**Biaxial strain in its plane as a control on the mean nearest-neighbour distance of Ge2Sn2TeSe3S4 (single layer)**

For Ge2Sn2TeSe3S4 (single layer), we search for the biaxial strain in its plane that yields a mean nearest-neighbour distance of 2.5137 Å within 0.0010 Å, running LDA calculations in VASP 6.6.1. We restrict the runs to -1.6, -0.8, 0, +0.8 and +1.6 %, and no intermediate settings are computed.

The search starts at 0 %, where the result is 2.5213 Å. The value so far is too high. Since stretching a crystal usually moves its atoms apart, the search moves to -1.6 %, which gives 2.5074 Å. From the last two runs, a linear estimate gives about -0.87 %. The nearest setting we can use is -0.8 %, which yields 2.5139 Å. The value now falls within the tolerance, which ends the search after three runs.